Which of 11 crystals of the CdI2 type has a lattice parameter a of 3.48 Å, within 0.04 Å? The lattice parameter a is calculated for one candidate at a time with LDA in SIESTA 5.4.2.

Known values of mean atomic mass for the candidates are as follows.

```
candidate,mean atomic mass (u)
TiSe2,69
IrTe2,149
V2N,39
SiS2,31
ZrSe2,83
SiO2,20
TiS2,37
ZrS2,52
HfSe2,112
MoTe2,117
Ta2Ag,157
```

Earlier results for crystals of the CdI2 type show that those with a higher mean atomic mass mostly have a larger lattice parameter a, which guides the choice of candidates.

Starting with ZrSe2, the result is 3.72 Å. To lower the result, TiSe2, with a lower mean atomic mass of 69 u, is calculated next: 3.48 Å. This meets the target of 3.48 Å within the tolerance, so the crystal is the one looked for.